**Which of the crystals of the CsCl type reaches the wanted longitudinal speed of sound**

This workflow searches 12 crystals of the CsCl type for one whose longitudinal speed of sound equals 5.80 km/s to within 0.10 km/s, calculating candidates one after another with MACE-MPA-0 in MACE 0.3.16. Each candidate's mean nearest-neighbour distance has been calculated before, and the table below summarizes these results.

```
candidate  mean nearest-neighbour distance (Å)
AlCo                                      2.47
AlIr                                      2.61
YHg                                       3.23
LuAu                                      3.06
MoSb                                      2.86
GaIr                                      2.64
MnNi                                      2.54
MnW                                       2.58
MnCo                                      2.49
LuHg                                      3.16
AlRh                                      2.60
AlPd                                      2.65
```

Earlier results for crystals of the CsCl type indicate that a larger mean nearest-neighbour distance mostly goes with a lower longitudinal speed of sound, and the workflow uses this to choose among the candidates. The first candidate is GaIr, whose longitudinal speed of sound comes out as 4.48 km/s. Since the result lies below the target, a crystal with a smaller mean nearest-neighbour distance is taken next: MnCo, at 2.49 Å, which gives 6.34 km/s. From the last two points, a linear estimate suggests a mean nearest-neighbour distance of roughly 2.53 Å. The candidate nearest to this is MnNi, with 2.54 Å, and its result is 5.77 km/s. This crystal is therefore the one the search was looking for, and the search ends after three runs.